Biaxial strain in the (001) plane and the volume per atom of HfWSbP (Imm2)

This section records a search for the biaxial strain in the (001) plane at which the volume per atom of HfWSbP (Imm2) equals 18.98 Å³ to within 0.04 Å³. All runs used PET-MAD-S 1.6 in UPET 0.3.1. Only the settings -2.4, -1.2, 0, +1.2 and +2.4 % are open to calculation here.

The first run, at 0 %, gives 18.79 Å³. So far the value is too low. Since stretching a crystal usually gives it more volume, I moved to +2.4 %, which gives 19.23 Å³.

Drawing a straight line through the last two points puts the target at about +1.0 %. At +1.2 %, the closest available setting, the result is 19.01 Å³. That result lies close enough to the target of 18.98 Å³, and the search stops after three runs.